At what pressure does the density of LuYN2 (P-3m1) come to 9.342 g/cm³, within a tolerance of 0.030 g/cm³? Calculations with r2SCAN in VASP 6.6.1 are used to find out. Calculations for this entry are available only at 0, 4, 8, 12 and 16 GPa.

Starting at 12 GPa, the calculation gives 9.170 g/cm³. So far the result is too low. It is known that pressure raises the density, so 16 GPa is the natural next step, and it gives 9.329 g/cm³. This result lies within the tolerance, and the search ends.